Finding a crystal with a chosen ionisation energy among films with (100) faces

There are 10 films with (100) faces to choose from. We want one whose ionisation energy is 3.189 eV, within 0.200 eV, and we calculate one candidate at a time with HSE06 in VASP. These results rest on structures relaxed with PBEsol, which is another method than the one used here. We start from values found in earlier calculations. The following table gives the band gap for each candidate.

| candidate | crystal structure | film | band gap (eV) |
|---|---|---|---|
| Ca4P2O(100) | I4/mmm | 8.9 Å | 1.326 |
| Cs3H3Br2F4(100) | – | 9 Å, Br at the surface | 5.289 |
| Al3AsP2(100) | Imm2 | 7.8 Å | 2.030 |
| Al2GaAs3(100) | I-4m2 | 10.1 Å | 1.376 |
| GaIn2As3(100) | Imm2 | 8.4 Å | 1.672 |
| VBS4(100) | I-4 | 5.1 Å | 1.596 |
| Si2Ge(100) | C2/m | 11.7 Å, H-capped | 1.658 |
| Ta2FeO6(100) | P4_2/mnm | 9.6 Å | 1.932 |
| TiO2(100) | P4_2/mnm | 6.9 Å | 3.682 |
| La2Zn2SbPO2(100) | – | 8 Å, P at the surface | 1.407 |

Among films with (100) faces, a larger band gap has mostly gone with a higher ionisation energy in earlier results. This helps us decide which candidate to try.

The first candidate is GaIn2As3(100), which gives 5.303 eV.

The value is above the target. We therefore choose Ca4P2O(100), which has a smaller band gap of 1.326 eV, and obtain 3.242 eV.

That value is near enough to the target, and we stop here with this crystal.